At which biaxial strain in the (0001) plane does the density of Ga2O3 (R-3c) reach 6.23 g/cm³, within 0.02 g/cm³? Calculations with PBEsol in VASP 6.6.1 are used to find out. Runs can be performed at -2, -1, 0, +1 and +2 % and at no other settings.

Run one is made at 0 % and gives 6.39 g/cm³.

So far the result is too high. It is known that stretching a crystal usually lowers its density. The search therefore moves to +2 %, which gives 6.24 g/cm³.

The search ends here, after two runs. The result is within the tolerance.